This search aims to identify, among 12 crystals of three elements, one whose degree of spin polarisation near the Fermi level equals 75.67 % within 4.00 %. The degree of spin polarisation near the Fermi level of each candidate is computed individually with PW91 in GPAW. The underlying structures are those obtained from an earlier relaxation with PBE.

The table below gives the known mean atomic mass of every candidate.

| candidate | structure | mean atomic mass (u) |
|---|---|---|
| TiAl3O6 | R3 | 22 |
| TiGa3O6 | R3 | 35 |
| MnIr3N | Pm-3m | 129 |
| CoPdGe | P3m1 | 79 |
| Fe2CoPd | P-6m2 | 69 |
| TiIn3O6 | R3 | 49 |
| Co2PCl | P-4m2 | 46 |
| NiCu2Pt | P3m1 | 95 |
| MnCo2Ge | Heusler | 61 |
| Mn2BiSb | P-6m2 | 110 |
| Fe2NiPt | P3m1 | 91 |
| InCo4Ge | P-6m2 | 71 |

The choice of the next candidate is guided by earlier results for crystals of three elements, in which a higher mean atomic mass is mostly accompanied by a lower degree of spin polarisation near the Fermi level.

1. Beginning with MnIr3N, the calculation yields a degree of spin polarisation near the Fermi level of 5.27 %.
2. This is below the target, so a crystal with a lower mean atomic mass is taken next. The choice is MnCo2Ge, whose mean atomic mass is 61 u, and it gives 97.49 %.
3. A linear estimate through the last two points indicates a mean atomic mass of about 77 u for the target. The remaining candidate nearest to this is CoPdGe, at 79 u, which gives 30.88 %.
4. Joining the last two results by a straight line places the target near a mean atomic mass of 67 u. Among the candidates left, Fe2CoPd (69 u) is the closest, and its calculation yields 73.03 %.

The result matches the target of 75.67 % within the tolerance, so this crystal is the one sought, found after four runs.